Search over share of As replaced by Sb for a chosen density of BaPd2AsP (Cmm2)

The aim is to find the share of As replaced by Sb that brings the density of BaPd2AsP (Cmm2) to 7.36 g/cm³, with a tolerance of 0.01 g/cm³. Runs were done with PET-OMAD-S in UPET 0.3.1. It should be kept in mind that calculations are possible at 0, 33.3, 66.7 and 100 % and at no other settings.

At 33.3 %, a value of 7.39 g/cm³ is obtained. Too high a value is obtained. To find the direction, a further run was made at 100 %, with a result of 7.45 g/cm³. Since the last step went the wrong way, 0 % was used next and gives 7.36 g/cm³. That lies within the tolerance, and no further runs were needed.